## Finding the biaxial strain in the (0001) plane that gives AlAgO2 (P6_3/mmc) a chosen electronic permittivity

At which biaxial strain in the (0001) plane does the electronic permittivity of AlAgO2 (P6_3/mmc) reach 5.917 within 0.004? Determined by calculations with PBEsol in VASP 6.6.1. Calculations can be run at 0, +0.5, +1 and +1.5 % and at no other settings.

Starting at 0 %, the result is 5.947. +1 % is tried next, as the first run, made at the outermost setting, came out too high and left settings on one side only. Result: 5.888.

A straight line through the last two runs reaches the target at about +0.51 %. The nearest available setting, +0.5 %, gives 5.917. That matches 5.917 within tolerance, and the search stops here, after three runs.